## Matching a target longitudinal speed of sound among crystals that contain nitrogen

Target: a longitudinal speed of sound of 15.986 km/s, within 0.300 km/s. Candidates: 9 crystals that contain nitrogen. Method: optB88-vdW in VASP, one calculation per candidate. The table below gives the known mean atomic mass of each candidate.

\begin{tabular}{lrr}
\hline
candidate & structure & mean atomic mass (u) \\
\hline
Al4PN3 & P-43m & 22.6 \\
HfN & rock salt & 96.2 \\
ZrN & rock salt & 52.6 \\
V2CN & P-6m2 & 32.0 \\
ScN & rock salt & 29.5 \\
BN & wurtzite & 12.4 \\
B4PN3 & P-43m & 14.5 \\
InN & rock salt & 64.4 \\
TiN & rock salt & 30.9 \\
\hline
\end{tabular}

For crystals that contain nitrogen, earlier data suggest the mean atomic mass and the longitudinal speed of sound mostly move in opposite directions: a higher mean atomic mass usually means a lower longitudinal speed of sound. This steers the search.

Candidate one is HfN, and it gives 5.950 km/s. Below target. Next is B4PN3, chosen for its lower mean atomic mass (14.5 u), and it gives 13.866 km/s. Too low, so the next pick has a lower mean atomic mass. That is BN, at 12.4 u, and it comes out at 16.033 km/s. This crystal meets the target, so the search is done.